For Co2Ru4WMo (P-6m2), we search for the biaxial strain in the (0001) plane that gives a density of 12.01 g/cm³, within 0.03 g/cm³, using PET-OMat-S as implemented in UPET. We compute this quantity only at -2, -1, 0, +1 and +2 %.

The first run, at 0 %, gives 12.15 g/cm³. With the current value too high, we turn to +2 %, because stretching a crystal usually lowers its density. This run yields 11.85 g/cm³. The straight line through the two most recent points crosses the target at roughly +0.9 %. Running at +1 %, as close as the settings allow, gives 11.99 g/cm³. With this value inside the tolerance around the target of 12.01 g/cm³, the search concludes.